The aim was to identify, among 13 crystals of four elements, a crystal whose density equals 8.67 g/cm³ to within 0.30 g/cm³. Calculations at the PBEsol level were run with VASP for one candidate at a time. The following table lists the candidates together with their known mean atomic mass.

| candidate | structure | mean atomic mass (u) |
|---|---|---|
| Sr2GaBiO6 | Fm-3m | 54.99 |
| Al3CuP2Te2 | P-4m2 | 57.70 |
| Zn3AuSbO6 | R-3c | 55.53 |
| RbK2Nb3O9 | P3m1 | 39.09 |
| RhWMo2O8 | Cmm2 | 50.55 |
| GaB4As2N3 | R3m | 30.48 |
| MnFe2Pd5Pt4 | Pmmm | 123.25 |
| Lu2TiAlO6 | Fm-3m | 52.08 |
| TiTaAlW | F-43m | 109.91 |
| Ba2CeWS6 | P4/mmm | 79.10 |
| Sc2PbB2O7 | R32 | 35.89 |
| AlGaInP3 | Pmm2 | 50.74 |
| CaSn3Se2S2 | P4/mmm | 77.28 |

Earlier results for crystals of four elements show that those with a higher mean atomic mass mostly have a higher density. This is used to guide the choice of candidates. A first calculation for AlGaInP3 gave 3.85 g/cm³. Since the last result was too low, a candidate with a higher mean atomic mass was taken. For TiTaAlW (109.91 u), 11.42 g/cm³ was obtained. A linear estimate from the last two results placed the target at a mean atomic mass of about 88.41 u. The nearest candidate left was Ba2CeWS6 (79.10 u), which gave 5.28 g/cm³. The search was ended without a match. From the results obtained so far and the rule by which the search was guided, the mean atomic mass of the wanted crystal is expected to lie between 79.10 u and 109.91 u, but none of the untried candidates falls in that interval. The closest result was obtained for TiTaAlW, with 11.42 g/cm³.